### Adjusting biaxial strain in the (001) plane to reach a set minimum optical phonon frequency in CsRbCl2 (P4/mmm)

This search looked for the biaxial strain in the (001) plane that brought the minimum optical phonon frequency of CsRbCl2 (P4/mmm) to 33.47 cm⁻¹, with a tolerance of 0.50 cm⁻¹, using PBE in VASP. The workflow allowed runs at -1, 0, +1 and +2 % and at no other settings.

Starting at −1 %, the calculated value was 36.95 cm⁻¹. A value that was too high came from the first run, which had used the setting at the end of the range. The search therefore continued with +1 % on the only side left, and this run gave 30.32 cm⁻¹.

A straight line through the last two runs reached the target at about 0.0 %. The nearest setting available was 0 %, which gave 33.77 cm⁻¹. This value was accepted as within the tolerance, which ended the search.